Among 10 crystals of space group P3m1 that contain sulfur, we look for one whose minimum optical phonon frequency equals 67.9 cm⁻¹ within 2.0 cm⁻¹. LAMMPS 22 Jul 2025 calculates the minimum optical phonon frequency at the Stillinger-Weber level for one candidate at a time.

Each candidate's mean atomic mass is already known and appears below.

| candidate | mean atomic mass (u) |
|---|---|
| Hg4SeS3 | 122.2 |
| Zn5CdTe3S3 | 76.5 |
| Zn3TeS2 | 64.6 |
| Cd6TeSe3S2 | 91.9 |
| Cd4SeS3 | 78.1 |
| Zn4SeS3 | 54.6 |
| Zn6Te3Se2S | 80.4 |
| CdHg5Te3S3 | 132.9 |
| Cd2Hg2TeS3 | 106.2 |
| Cd2Hg6Se3S5 | 114.1 |

Among crystals of space group P3m1 that contain sulfur, those with a higher mean atomic mass mostly have a lower minimum optical phonon frequency, according to earlier results. We use this to choose the next candidate.

First, Cd4SeS3 yields 58.5 cm⁻¹. The result falls short of the target. We move to a lower mean atomic mass and take Zn3TeS2 (64.6 u), which yields 68.4 cm⁻¹. That result matches the target within the tolerance, and this crystal is the one the search looks for.